Target mean nearest-neighbour distance for Ba2SrTi3O9 (Pmm2): a search over the strain along [100] under uniaxial stress

At which strain along [100] under uniaxial stress does the mean nearest-neighbour distance of Ba2SrTi3O9 (Pmm2) come to 2.0718 Å, within 0.0005 Å? I answered this with calculations using PBE in Quantum ESPRESSO 7.5. Only -1, -0.5, 0, +0.5 and +1 % can be used as settings.

I started at +1 %, which gives 2.0824 Å. At this point the result was too high. It is known that stretching a crystal usually moves its atoms apart, so the next run used +0.5 % and gave 2.0800 Å. A straight line through the last two runs reaches the target at about -1.21 %. The nearest available setting is -1 %, which gives 2.0721 Å. This falls within the tolerance, which ends the search after three runs.